Adjustment of biaxial strain in the (0001) plane to reach a set volume per atom for GaInSbP (R3m)

Calculations with r2SCAN+D3(BJ)-ATM in the unnamed plane-wave code were used to find at which biaxial strain in the (0001) plane the volume per atom of GaInSbP (R3m) came to 26.795 Å³, within 0.030 Å³. Only the settings -1.5, -1, -0.5 and 0 % were open to calculation.

At 0 %, the starting point, the result was 27.015 Å³. The result up to this point was too high. Because stretching a crystal usually gives it more volume, the setting was changed to -0.5 %. This gave 26.806 Å³. The result lay within the tolerance around the target of 26.795 Å³, so no further run was made.